## Finding the biaxial strain in the (0001) plane at which Zn3CdSeS3 (P3m1) reaches a target volume per atom

Calculations with Stillinger-Weber in LAMMPS are used to find the biaxial strain in the (0001) plane at which the volume per atom of Zn3CdSeS3 (P3m1) equals 22.582 Å³ to within 0.060 Å³. Within this work, runs are possible at 0, +1.5, +3 and +4.5 % and at no other settings.

The first run, at 0 %, gives 21.801 Å³.

It is known that stretching a crystal usually gives it more volume. With the present value too low, the next run therefore uses +1.5 %, which yields 22.208 Å³.

A straight line through the last two runs reaches the target at about +2.9 %. The nearest available setting is +3 %, and it gives 22.612 Å³.

Since this result is close enough to the target of 22.582 Å³, the search ends.